The question considered is which of 13 crystals that contain arsenic reaches a transverse speed of sound of 3.57 km/s, with a tolerance of 0.04 km/s. The transverse speed of sound is computed candidate by candidate, with SevenNet-0 in SevenNet. The candidates and their known mean atomic mass are as follows.

| candidate | structure | mean atomic mass (u) |
|---|---|---|
| Al2In3AsP4 | Cm | 59.72 |
| AlGa3Cd4As4S4 | R3m | 69.61 |
| ZrAs | rock salt | 83.07 |
| Al3AsP2 | P3m1 | 36.30 |
| Ga5Sb2As2P | R3m | 77.30 |
| CoNiAsP | P-3m1 | 55.88 |
| Al7Sb2As2P3 | R3m | 48.23 |
| ZnSnSbAs | I2_12_12_1 | 95.19 |
| TaWMoAs3 | P3m1 | 114.25 |
| Al3Sb2As | P3m1 | 66.56 |
| AlGa3InAs5 | Imm2 | 72.56 |
| In4SbAsP2 | P-42m | 89.74 |
| Al2Ga5SbAs6 | R3m | 69.56 |

Earlier results for crystals that contain arsenic show that those with a higher mean atomic mass mostly have a lower transverse speed of sound. This guides the choice of the next candidate.

1. The search starts with AlGa3Cd4As4S4, which gives 1.88 km/s.
2. Since the result is below target, Al3AsP2 is chosen for its lower mean atomic mass of 36.30 u. It gives 3.55 km/s.

Al3AsP2 gives 3.55 km/s, which meets the target of 3.57 km/s, after two runs.